We set out to find which of 8 crystals with the fcc structure has an elastic constant C12 of 222 GPa, within 6 GPa, calculating the elastic constant C12 with optB88-vdW in CP2K 2026.2 for one candidate at a time.

The table below lists the mean nearest-neighbour distance of the candidates, taken from calculations carried out earlier.

| candidate | mean nearest-neighbour distance (Å) |
|---|---|
| Pt | 2.82 |
| Au | 2.94 |
| Pd | 2.80 |
| Re | 2.77 |
| Ag | 2.94 |
| Ru | 2.70 |
| Ir | 2.74 |
| Al | 2.87 |

For crystals with the fcc structure, previous results indicate that the elastic constant C12 tends to be lower where the mean nearest-neighbour distance is larger, and the choice of the next candidate followed this trend.

1. The search opened with Al, which gave 61 GPa.
2. Since the value lay below the target, the next candidate was Ru, which has a smaller mean nearest-neighbour distance of 2.70 Å, and its calculation returned 226 GPa.

This is the crystal that was sought, so the search ended here after two runs.